Which share of Hf replaced by Zr brings HfO2 (Pca2_1) to the wanted formation energy?

We calculate the formation energy of HfO2 (Pca2_1) with r2SCAN in the unnamed plane-wave code at several values of the share of Hf replaced by Zr, and stop when it reaches -3.7553 eV/atom within 0.0030 eV/atom. We restrict the search to 0, 25, 50, 75 and 100 %, since the setup allows runs at these settings only.

We begin with a run at 0 %, which gives -3.7815 eV/atom.

Because the first run starts at the end of the available range and falls short of the target, the search continues only on the remaining side. Setting 25 % follows and yields -3.7686 eV/atom.

Drawing a straight line through the last two results, we expect the target at about 51 %. The closest setting we can use is 50 %, which gives -3.7559 eV/atom.

That meets the tolerance, and the search for -3.7553 eV/atom ends here.